**A crystal with the wanted substitution energy among point defects in crystals that contain scandium**

To find which of 14 point defects in crystals that contain scandium reaches a substitution energy of 3.8 eV (within 0.3 eV), I calculated candidates one after the other using MACE-MPA-0+D3(BJ) in MACE. Earlier calculations already give the change in volume per atom of every candidate, listed below.

| candidate | crystal structure | defect | change in volume (%) |
|---|---|---|---|
| ScTaSi2O8 | I-4m2 | Ge-doped, cell of 36 atoms | 1.5 |
| YScAlN3 | P3m1 | S-doped, cell of 24 atoms | 4.1 |
| ScAlN2 | R-3m | Si-doped, cell of 32 atoms | -0.8 |
| Y2Sc3In2N7 | Imm2 | Zr-doped, cell of 28 atoms | -0.4 |
| Sc5InN6 | P2/m | O-doped, cell of 24 atoms | -0.5 |
| ScSbTeSe2 | R3m | Br-doped, cell of 35 atoms | 0.4 |
| Sc2GaInO6 | R3 | Sn-doped, cell of 40 atoms | 1.5 |
| ScAgP2S6 | P-31c | Hf-doped, cell of 40 atoms | 1.0 |
| Sc3AlN4 | I4/mmm | C-doped, cell of 32 atoms | 0.9 |
| Sc2BiSbTe2Se4 | P1 | S-doped, cell of 30 atoms | -0.9 |
| Y2ScInN4 | I-4m2 | Si-doped, cell of 32 atoms | 4.0 |
| ScInN2 | R-3m | Ge-doped, +1.2% biaxial strain in the (0001) plane, cell of 28 atoms | 3.5 |
| YSc2N3 | P2/m | O-doped, cell of 24 atoms | -0.6 |
| Ba3Sc2S6 | I4/mmm | La-doped, cell of 33 atoms | -1.3 |

For point defects in crystals that contain scandium, previous results suggest that the change in volume per atom and the substitution energy mostly rise together. Candidates with a larger change in volume per atom should therefore have a higher substitution energy, and I chose on that basis. O-doped Sc5InN6 came first and gave -3.0 eV. Since the result was too low, I moved to a crystal with a larger change in volume per atom, Si-doped Y2ScInN4 (4.0 %), and got 4.7 eV. The last two results, joined by a straight line, point to a change in volume per atom of about 3.5 %. Among those left, Ge-doped ScInN2 is closest with 3.5 %. Its result was 4.3 eV. To bring the value down, I chose Ge-doped ScTaSi2O8, with a smaller change in volume per atom of 1.5 %, and it gave 3.7 eV. This one fits, and the search ended after four runs.